I have 11 crystals of four elements to choose from, and I want one with a maximum zone-centre phonon frequency without LO shift of 329.4 cm⁻¹ within 20.0 cm⁻¹. I compute the maximum zone-centre phonon frequency without LO shift for one candidate at a time, with MACE-MPA-0 in MACE 0.3.16.

The table below gives the volume per atom of each candidate, as known from earlier calculations.

\begin{tabular}{lrr}
\hline
candidate & structure & volume per atom (Å³) \\
\hline
Ba2LaAg5O6 & C2/m & 17.603 \\
Cs2NaLaCl6 & P4/mmm & 35.304 \\
Cu2HgGeS4 & I-42m & 20.521 \\
Sc2ZnSiO6 & P-6m2 & 11.456 \\
Ba2Li2Mg2O5 & P-3m1 & 13.355 \\
CoNi5Ir2Si8 & Pm & 12.678 \\
Al2Ni2CuPt & P-4m2 & 15.597 \\
NaLuTi2O6 & Amm2 & 11.913 \\
TiPtSiP & P4/nmm & 14.963 \\
Zr2HfSiO8 & P-4m2 & 11.135 \\
Mg2TiGeS6 & R3 & 19.511 \\
\hline
\end{tabular}

Earlier results for crystals of four elements show that those with a larger volume per atom mostly have a lower maximum zone-centre phonon frequency without LO shift, and I used this to guide my choice. Starting with Al2Ni2CuPt, I get 363.3 cm⁻¹ for the maximum zone-centre phonon frequency without LO shift. Since the result is too high, I moved to Ba2LaAg5O6, whose volume per atom is larger at 17.603 Å³. The result is 490.4 cm⁻¹. Against the rule of thumb, Ba2LaAg5O6 took the result further from the target. The volume per atom is clearly not the only factor, and the search goes on. Since the result is too high, I moved to Mg2TiGeS6, whose volume per atom is larger at 19.511 Å³. The result is 348.3 cm⁻¹. This crystal meets the target of 329.4 cm⁻¹, and I stopped the search here.